### A search over biaxial strain in the (001) plane for the wanted volume per atom of NiCu (Pmmn)

Which biaxial strain in the (001) plane brings the volume per atom of NiCu (Pmmn) to 10.82 Å³? We accept anything within 0.01 Å³. To find out, we run PBEsol in SIESTA. Nothing between the listed points is computed. The available settings are -0.75, 0, +0.75 and +1.5 %.

First try: +0.75 %. That gives 10.90 Å³.

The value came out too high. What we know is that stretching a crystal usually gives it more volume. So 0 % is the sensible next step. It gives 10.82 Å³.

That result falls inside the tolerance. The search ends here, with two runs in total.